To find the share of Mg replaced by Li at which BaCaMg2Zn2 (Amm2) has a density of 3.643 g/cm³ (within 0.008 g/cm³), I ran a series of PBE calculations in SIESTA. Runs are possible at 0, 25, 50, 75 and 100 % and at no other settings.

At 75 %, the calculation gives 3.683 g/cm³. Because the result is too high and the trend is not yet known, I ran a second calculation at 100 %. The result was 3.641 g/cm³. That is close enough to the target of 3.643 g/cm³, and the search concludes after two runs.